We used MACE with MACE-MPA-0+D3(BJ) to work out which pressure gave Al2Ga4AsP5 (Pmm2) a volume per atom of 20.62 Å³, allowing 0.03 Å³ either way. Only the settings 0, 1, 2 and 3 GPa are admissible for the calculations.

To begin with we ran at 1 GPa, and the result was 20.41 Å³.

Since pressure lowers the volume per atom, and our value was too low, we went to 0 GPa next. It came out at 20.64 Å³. This result was close enough to the target of 20.62 Å³, and the search ended after two runs.